**Search over share of Pb replaced by Sr for the wanted transverse speed of sound of PbS (rock salt)**

We want the share of Pb replaced by Sr at which the transverse speed of sound of PbS (rock salt) comes to 2.146 km/s, give or take 0.040 km/s, and we are finding it with PBEsol in VASP. Only 0, 25, 50, 75 and 100 % are open to us as settings for the runs.

We started at 0 % and got 2.064 km/s.

A value that is too low from the very end of the range narrows things down to one side. Our next run therefore used 25 %, and it returned 2.165 km/s. We are now within the tolerance of the target, so no further runs are needed. In total the search took two runs.